### Matching a desired density among crystals that contain lithium

One of 10 crystals that contain lithium is wanted with a density of 3.953 g/cm³, within 0.100 g/cm³. Candidates are calculated one at a time with PBE, using Quantum ESPRESSO 7.5. The following table gives the known mean atomic mass for every candidate.

```
candidate,mean atomic mass (u)
LiMnF4 (I4_1/amd),22.98
LiAlW2O8 (P2),44.13
LiSbTe2 (R-3m),95.97
LiAgSi2B2 (P-3m1),32.10
LiAuSi2B2 (P-3m1),46.95
LiMnAsO4 (I-4),28.69
KLi2AuO2 (Ama2),46.99
LiInSe2 (Pna2_1),69.93
LiNbO2 (P6_3/mmc),32.96
LiCoF4 (I4_1/amd),23.64
```

In earlier calculations on crystals that contain lithium, a higher mean atomic mass has mostly been accompanied by a higher density, which gives the search a sensible direction. The search starts with LiNbO2, which gives 5.631 g/cm³. That is too high, so the next candidate should have a lower mean atomic mass: LiMnF4, with 22.98 u. It gives 3.246 g/cm³. On a linear estimate from the last two results, the target lies at a mean atomic mass near 25.94 u. LiCoF4, with 23.64 u, is the closest of the remaining crystals and gives 3.048 g/cm³. With LiCoF4, the value went the wrong way, which shows that the mean atomic mass is not the only thing that matters. Even so, the search carries on. Being too low, the result points towards a higher mean atomic mass, so LiAgSi2B2 is tried next. Its mean atomic mass is 32.10 u, and it yields 3.919 g/cm³. That falls inside the tolerance, so this is the crystal the search set out to find.